Problem: which of the 10 crystals that contain sulfur has a band gap of 2.399 eV, to within 0.100 eV? The band gap is calculated with r2SCAN in GPAW 26.7.0, one candidate at a time. Before these calculations, the structures were relaxed with PBEsol. Known values of mean atomic mass for the candidates:

```
candidate   structure  mean atomic mass (u)
K4SnS4          P-43m                  44.8
Ga4SeS3            Pm                  56.8
Ge2SeS           R-3m                  64.1
Sc2ZrAs2S2       Pmmm                  56.4
Pb2SeS           Pmmn                 131.4
LiCuBi2S6          R3                  68.1
Mg2SeS         P4/mmm                  39.9
LiGaS2          I-42d                  35.2
Mn2TeS             Cm                  67.4
Mg6Te4SeS        C2/m                  63.9
```

In earlier results for crystals that contain sulfur, the mean atomic mass and band gap mostly move in opposite directions, a higher mean atomic mass going with a smaller band gap. This shapes the choice.

1. The first candidate is Mn2TeS. Its band gap comes out at 0.513 eV.
2. Since the value falls short of the target, we choose a lower mean atomic mass: LiGaS2 (35.2 u), which gives 3.701 eV.
3. A straight line through the last two results puts the target at a mean atomic mass of about 48.4 u. Of those left, K4SnS4 is nearest (44.8 u) and gives 2.370 eV.

That is close enough to the target, so this crystal is the answer.